# Finding a crystal with a wanted density among crystals of space group Cmc2_1

Here we look for a crystal with a density of 3.565 g/cm³, within 0.100 g/cm³, among 10 crystals of space group Cmc2_1. One candidate at a time is calculated with r2SCAN+rVV10 using VASP. To guide the choice, the table below gives the known mean atomic mass for every candidate.

| candidate | mean atomic mass (u) |
|---|---|
| SnS | 75.4 |
| SnSe | 98.8 |
| SiTe | 77.8 |
| HfGeTe4 | 126.9 |
| Cs2S3 | 72.4 |
| GeSnTe4 | 117.0 |
| Sn4Te3S | 111.2 |
| SnTe | 123.2 |
| Na2S3 | 28.4 |
| GeSn3Se4 | 93.1 |

Earlier results for crystals of space group Cmc2_1 show that those with a higher mean atomic mass mostly have a higher density. We can use this to guide the choice.

First on the list is SnSe, which gives a density of 6.032 g/cm³. The value lies above the target. A crystal with a lower mean atomic mass is therefore next: Na2S3, whose mean atomic mass is 28.4 u. It gives 2.291 g/cm³. This is too low, so a crystal with a higher mean atomic mass is taken next: Cs2S3, with 72.4 u. It gives 3.591 g/cm³. This is the crystal we were looking for, so the search is finished.